The question here is the pressure at which Si4Ge4SnC (R3m) attains a lattice parameter a of 3.76 Å, within 0.01 Å, and it is answered by calculations with LDA in VASP. Runs could be performed at 0, 3, 6 and 9 GPa and at no other settings.

To begin with, a run at 0 GPa gives 3.81 Å. Here the value was too high, and pressure usually shortens the lattice parameters. The next setting chosen on that basis was 6 GPa, giving 3.72 Å.

Drawing a straight line through the last two results puts the target near 3.3 GPa, so the next run is at 3 GPa, the closest setting available. It gives 3.76 Å. Since this is within the tolerance of the target value, the search was complete after three runs.